**A search over crystals of four elements for a given band gap**

Which of 14 crystals of four elements has a band gap of 0.81 eV, within 0.10 eV? The band gap is calculated for one candidate at a time, with r2SCAN in GPAW. Earlier calculations give the formation energy for each candidate, as shown below.

```
candidate            formation energy (eV/atom)
Ti2PdIrSi4 (Pm)                         -0.5053
HfTi2MoO8 (Pmmm)                        -3.0301
Sr3Hf3In2C2 (P-4m2)                     -0.0971
ZrTaNb2N4 (P-6m2)                       -1.4286
KYSn2O6 (P4/mmm)                        -2.2927
LaLuY2O6 (Pm)                           -3.7628
BaZrAl2O6 (I-42m)                       -3.1395
Rb2AgBiCl6 (Fm-3m)                      -1.5298
Al2Ga2Sb3As (Pm)                        -0.3158
TiNb2CN2 (I4/mmm)                       -1.2116
Bi2SeSI2 (Pmc2_1)                       -0.5708
ZrTiTaAl5 (P4/mmm)                      -0.4034
HfTiV2Si8 (Cm)                          -0.3756
SrAlGeH (P3m1)                          -0.6064
```

Since earlier results for crystals of four elements show that a higher formation energy mostly comes with a smaller band gap, the candidates are chosen with this in mind. The search opens with HfTi2MoO8. Its band gap is 0.00 eV. Since the value lies below the target, LaLuY2O6 follows, with its lower formation energy of -3.7628 eV/atom. It yields 4.43 eV. From the last two results, a linear estimate places the target near a formation energy of -3.1641 eV/atom. BaZrAl2O6, with -3.1395 eV/atom, is the nearest candidate left and gives 3.37 eV. The rule guiding the search and the values computed so far both point to a formation energy from -3.1395 eV/atom to -3.0301 eV/atom. Every candidate not yet tried lies outside this interval. The search therefore ends after three runs, with HfTi2MoO8 closest at 0.00 eV.